Among 13 crystals of space group P4/nmm, the aim is to find one whose density of states near the Fermi level is 0.600 states/eV per atom, within 0.030 states/eV per atom. Each candidate is calculated in turn with LAK using VASP.

Already available for all candidates is the mean atomic mass, listed here:

| candidate | mean atomic mass (u) |
|---|---|
| BaMgSi | 63.24 |
| TiCd | 80.14 |
| NiRhAs | 78.84 |
| TaRe | 183.58 |
| ZrAu | 144.10 |
| BaMgGe | 78.09 |
| VAu | 123.96 |
| TaPtGe | 149.55 |
| ZrCd | 101.82 |
| TaW | 182.39 |
| NiPtAs | 109.56 |
| TaAu | 188.96 |
| HfCd | 145.45 |

In earlier results for crystals of space group P4/nmm, mean atomic mass and density of states near the Fermi level have mostly risen together, a higher mean atomic mass going with a higher density of states near the Fermi level. This helps decide which candidate to try.

1. First, TaAu is calculated. Its density of states near the Fermi level is 1.021 states/eV per atom.
2. Since the value is too high, the search turns to a lower mean atomic mass, choosing VAu (123.96 u). It gives 0.662 states/eV per atom.
3. Joining the last two results with a straight line points to a mean atomic mass of roughly 112.73 u. Of those left, NiPtAs, at 109.56 u, is nearest. It gives 0.738 states/eV per atom.
4. This step, to NiPtAs, went against the rule of thumb and away from the target. The mean atomic mass is therefore not everything, and the search continues. To bring the value down, a crystal with a lower mean atomic mass is chosen: TiCd, at 80.14 u. It gives 0.558 states/eV per atom.
5. The result is below the target. The next candidate, ZrCd, has a higher mean atomic mass of 101.82 u and gives 0.572 states/eV per atom.

This is the crystal the search was looking for, found after five runs.